# Finding the biaxial strain in the (001) plane that gives SrBiO3 (P2_1/c) a target mean nearest-neighbour distance

For SrBiO3 (P2_1/c), the biaxial strain in the (001) plane is varied until the mean nearest-neighbour distance reaches 2.258 Å within 0.002 Å. Each run is a PBEsol calculation in VASP 6.6.1. At present, the runs are limited to 0, +1.5, +3 and +4.5 %.

Starting at 0 % gives a value of 2.225 Å.
So far the result is too low, and stretching a crystal usually moves its atoms apart. This points to +3 % as the next setting. It gives 2.247 Å.
By a linear estimate from the last two runs, the target lies at about +4.5 %. Running at +4.5 %, the nearest available setting, gives 2.258 Å.
That result is close enough to 2.258 Å, and the search stops after three runs.